Using MACE-MPA-0 in MACE 0.3.16, calculate the density of 12 crystals of space group P3m1 that contain nitrogen one by one until one comes to 12.35 g/cm³ within 0.30 g/cm³.

Known mean atomic mass for all candidates:

| candidate | mean atomic mass (u) |
|---|---|
| Ga6As3P2N | 60 |
| In3P2N | 70 |
| YAl4BN6 | 24 |
| ZrTaCN | 75 |
| Ti2TaWN4 | 65 |
| Zr2HfCN2 | 67 |
| Y3Sc2GaN6 | 43 |
| TaNb5N6 | 61 |
| WMoN2 | 77 |
| ZrNb2WN4 | 65 |
| HfTa3Nb2N6 | 83 |
| Al2GaP2N | 33 |

Earlier results for crystals of space group P3m1 that contain nitrogen show that those with a higher mean atomic mass mostly have a higher density. Used this to choose the next candidate.

1. The first crystal calculated is Al2GaP2N, giving 3.25 g/cm³.
2. Result below target. Next candidate HfTa3Nb2N6, whose mean atomic mass of 83 u is higher. It gives 12.36 g/cm³.

This crystal meets the target of 12.35 g/cm³. Search ended after two runs.